### The biaxial strain in the (001) plane at which MgH2 (Pbcn) reaches a target density

The question was at which biaxial strain in the (001) plane the density of MgH2 (Pbcn) comes to 1.50 g/cm³, within 0.01 g/cm³. We answered it with PBE calculations in VASP 6.6.1. The calculations are limited to -2, -1, 0, +1 and +2 %.

At 0 %, the first calculation gave 1.46 g/cm³.

So far the result is too low. It is known that stretching a crystal usually lowers its density. The search therefore moves to -2 %. There the value is 1.50 g/cm³. This meets the tolerance. In total, the search required two runs.